For ZrPCl (P3m1), the biaxial strain in the (0001) plane giving a minimum direct gap of 3.07 eV within 0.01 eV is searched for, using GLLB-SC as implemented in GPAW 26.7.0. The crystal structures had previously been relaxed with PBE+D3(BJ). The settings considered here are restricted to -1.6, -0.8, 0, +0.8 and +1.6 %.

At 0 %, a value of 3.18 eV is obtained.
Since the value is too high and the direction of change is not yet known, a second calculation is carried out at −0.8 %, yielding 3.07 eV.
This lies within the tolerance, and the search was concluded after two runs.